This entry documents a search for the biaxial strain in the (010) plane at which Cs2Pb2I3Br3 (Cmmm) attains a volume per atom of 44.794 Å³ (tolerance 0.090 Å³), using PBEsol in SIESTA. The search is restricted to the computed settings, namely -0.75, 0, +0.75 and +1.5 %.

At 0 %, the initial calculation yields 45.410 Å³.

As stretching a crystal usually gives it more volume, and the value obtained so far was too high, the search continued with -0.75 %. The result was 44.802 Å³.

The search therefore ends, having required two runs in total.